Using PET-OMAD-S in UPET 0.3.1, the strain along [010] under uniaxial stress was adjusted from run to run to bring the transverse strain of CoWSi (Amm2) to 0.380 %, within 0.040 %. The available settings are limited to -1.6, -0.8, +0.8 and +1.6 %.

Run 1 is at +1.6 % and gives −0.393 %.

The value so far is too low. Since a crystal that is stretched in one direction usually shrinks across it, the next run used −0.8 %, which gave 0.200 %.

The last two runs, joined by a straight line, point to about −1.53 %. Taking the nearest available setting, −1.6 %, gives 0.406 %.

That lies close enough to 0.380 %, and the search stops after three runs.

Each run mentioned above appears in the table that follows, listed in the order in which it was carried out.

```
strain (%),transverse strain (%)
1.6,-0.393
-0.8,0.200
-1.6,0.406
```